**Adjustment of biaxial strain in the (111) plane to reach the required in-plane stress of Si (diamond)**

Objective: find the biaxial strain in the (111) plane at which the in-plane stress of Si (diamond) reaches -4.655 GPa, within 0.400 GPa. Method: PBEsol calculations in ABINIT. Calculations can be carried out for -2, -1, +1 and +2 % only, and at no other setting.

A first calculation at +1 % returns 2.096 GPa.

More stretching needs more tensile stress. With the value too high, this points to -2 % as the next setting. Result: -4.590 GPa.

This is within tolerance of the target, and the search ends.